Among 9 crystals that contain lanthanum, I looked for one with a mean nearest-neighbour distance of 2.0236 Å within 0.0100 Å, calculating the mean nearest-neighbour distance with MACE-MPA-0 in MACE for one candidate at a time.

The table below gives the known mean atomic mass of every candidate.

| candidate | mean atomic mass (u) |
|---|---|
| La3ScO6 (Cm) | 56 |
| LaMg2 (P6_3/mmc) | 63 |
| LaYTi2O6 (Fm-3m) | 42 |
| LaAl2FeO6 (P4/mmm) | 34 |
| LaGa2BiO6 (P-3m1) | 58 |
| LaScAl2O6 (P-3m1) | 33 |
| LaGdO3 (P3m1) | 69 |
| La2VMnO6 (P4/mmm) | 48 |
| La3TaO7 (Cmmm) | 65 |

Among crystals that contain lanthanum, a higher mean atomic mass has in earlier calculations mostly gone together with a larger mean nearest-neighbour distance, and I relied on this to choose the next candidate.

My first calculation was for LaScAl2O6, giving 1.9452 Å. That is too low. Moving to a higher mean atomic mass, I calculated LaAl2FeO6, whose mean atomic mass is 34 u, and found 2.0172 Å. This agrees with 2.0236 Å within the tolerance, so no further candidates needed to be examined.